Among 10 crystals that contain indium, the aim is to find a crystal with a band gap of 0.999 eV, within 0.100 eV. Each candidate is calculated in turn, using PBE in CP2K. The geometries entering the workflow had already been relaxed using PBEsol, not the method of the property calculations. For all candidates the mean atomic mass is known in advance, as the following table shows.

| candidate | structure | mean atomic mass (u) |
|---|---|---|
| GaIn3As2P2 | Cm | 78.25 |
| Sc3InO6 | Cm | 34.57 |
| GaIn2N3 | Pm | 56.90 |
| Sr2NbInS6 | Pmm2 | 57.53 |
| InTe | I4/mcm | 121.21 |
| In2Au3Pd2Si3 | P2/m | 111.76 |
| ScInO3 | R3c | 41.55 |
| GaInN2 | R-3m | 53.14 |
| Sc2In2BN5 | R3m | 40.04 |
| Hf2In3Au3 | Amm2 | 161.54 |

Since, among crystals that contain indium, the band gap has mostly been smaller where the mean atomic mass is higher, the workflow takes this into account when choosing the next candidate.

Starting the search, In2Au3Pd2Si3 is calculated first and gives 0.000 eV. This is too low, so the next candidate should have a lower mean atomic mass. The choice is GaIn3As2P2, whose mean atomic mass is 78.25 u, and it gives 0.204 eV. The result falls short of the target, so the search moves to GaInN2, whose mean atomic mass of 53.14 u is lower. It gives 0.531 eV. With the last result too low, Sc2In2BN5 is chosen next for its lower mean atomic mass of 40.04 u. Its calculation gives 0.931 eV. This crystal satisfies the target within the tolerance, which ends the search after four runs.